The task is to find, among 11 crystals of space group Pm, one with a formation energy of -1.022 eV/atom, give or take 0.100 eV/atom. Each candidate is calculated in turn with PBEsol in the unnamed code.

Previous work has computed the volume per atom for each candidate. The table collects these values.

```
candidate       volume per atom (Å³)
Pt4Si3Ge                        15.2
V3Al3N8                         11.7
Al4Ga2Sb3As2P                   25.3
PdPt7Si7Ge                      15.0
TiNb2CN2                        11.1
AlGa2InBiSbAs2                  27.7
BaNa4SrCd2Sb4                   29.6
SiGe2Sn                         24.7
Zr2HfSiO8                       11.4
Hf2TiTaO8                       10.8
Th3YP8                          20.4
```

Past calculations on crystals of space group Pm point to a trend. A larger volume per atom mostly comes with a higher formation energy. This guides the choice of candidates.

The search opens with BaNa4SrCd2Sb4. Its formation energy is -0.618 eV/atom.

The result is too high. The next pick is AlGa2InBiSbAs2, with a smaller volume per atom of 27.7 Å³. It returns -0.133 eV/atom.

With AlGa2InBiSbAs2, the value went the wrong way. The volume per atom clearly does not tell the whole story. We continue. We need a smaller volume per atom and take Th3YP8, with 20.4 Å³. It returns -1.094 eV/atom.

This crystal matches -1.022 eV/atom closely enough. The search is over.